Which of 15 films with (11-20) faces has an electron affinity of 3.065 eV, within 0.100 eV? The electron affinity is calculated with PBE in SIESTA, one candidate at a time. Geometries: relaxed earlier with LDA.

For reference, the band gap of each candidate, known from previous calculations, is tabulated here.

| candidate | crystal structure | film | band gap (eV) |
|---|---|---|---|
| Ga2AsP(11-20) | R3m | 5.8 Å | 0.238 |
| GaAgO2(11-20) | P3m1 | 4.6 Å | 1.152 |
| Si3Ge(11-20) | P3m1 | 3.8 Å, H-capped | 3.008 |
| BaCuP(11-20) | P6_3/mmc | 6.1 Å | 0.450 |
| MgCdTe2(11-20) | P3m1 | 4.5 Å | 2.993 |
| ScAlO3(11-20) | R3c | 5.0 Å | 4.056 |
| ZrHfNi2Sn2(11-20) | R3m | 4.2 Å | 0.347 |
| Sc2InN3(11-20) | P3m1 | 5.2 Å | 1.051 |
| Li3Sb(11-20) | P6_3/mmc | 9.1 Å | 0.680 |
| MgSnN2(11-20) | R3m | 10.1 Å | 0.226 |
| LaYO3(11-20) | P-3m1 | 7.5 Å | 3.196 |
| InAs(11-20) | wurtzite | 8.5 Å | 1.339 |
| NaNbSeS(11-20) | P-6m2 | 8.5 Å | 0.154 |
| ScZnAlO4(11-20) | R3m | 6.4 Å | 3.421 |
| ZnHgTeSe(11-20) | R3m | 4.2 Å | 2.279 |

For films with (11-20) faces, a larger band gap has mostly been found together with a smaller electron affinity in earlier results. The next candidate was selected on this basis.

The search begins with LaYO3(11-20), which gives 0.643 eV.

This is too low, so a crystal with a smaller band gap is taken next: NaNbSeS(11-20), with 0.154 eV. It gives 3.251 eV.

From a straight line through the latest two points, a band gap of about 0.371 eV is expected. ZrHfNi2Sn2(11-20) (0.347 eV) is calculated next: 3.521 eV.

Departure from the rule of thumb at ZrHfNi2Sn2(11-20): the result moved away from the target. More than the band gap is involved. The search is continued. Since the result is too high, GaAgO2(11-20) follows, its band gap being larger at 1.152 eV. It gives 4.804 eV.

The result for GaAgO2(11-20) moved away from the target, against the rule of thumb. The band gap is therefore not all that counts. The search is continued. To bring the value down, Si3Ge(11-20) is calculated (band gap 3.008 eV, larger): 2.548 eV.

The target corresponds, by a straight line through the two latest results, to a band gap of about 2.583 eV. ZnHgTeSe(11-20) is closest at 2.279 eV. It gives 3.024 eV.

With this result the search ends, since this crystal is the one being looked for.